The biaxial strain in the (010) plane at which the minimum direct gap of TiGe3O8 (C2/m) reaches 2.435 eV, within 0.005 eV, was determined by calculations with r2SCAN+rVV10 in VASP. All structures used here had first been relaxed with r2SCAN. No runs can be made at settings other than -1, 0, +1 and +2 %.

First, a run at 0 % was made, giving 2.406 eV.

Too low a value was obtained, and one run does not show which way to go. A second run at +1 % gave 2.438 eV. The tolerance is met by this value, so the search was concluded.